# Target lattice parameter b of AlCo2CuO4 (C2/m): scan over pressure

The question was at which pressure the lattice parameter b of AlCo2CuO4 (C2/m) would come to 2.75 Å, with a tolerance of 0.01 Å. Calculations with PET-OMAD-S in UPET 0.3.1 were used to answer it. Only the settings 0, 3, 6 and 12 GPa were accessible to the calculations.

The search began with a run at 0 GPa and a result of 2.82 Å.

The result was too high, and it is known that pressure usually shortens the lattice parameters. The search therefore moved to 3 GPa, which gave 2.80 Å.

From the last two runs, a linear estimate placed the target near 10.5 GPa. We used the closest available setting, 12 GPa, and obtained 2.75 Å.

That result was close enough to 2.75 Å, so the search stopped after three runs.

The table below lists all runs described above, in the order in which they were made.

| pressure (GPa) | b (Å) |
|---|---|
| 0 | 2.82 |
| 3 | 2.80 |
| 12 | 2.75 |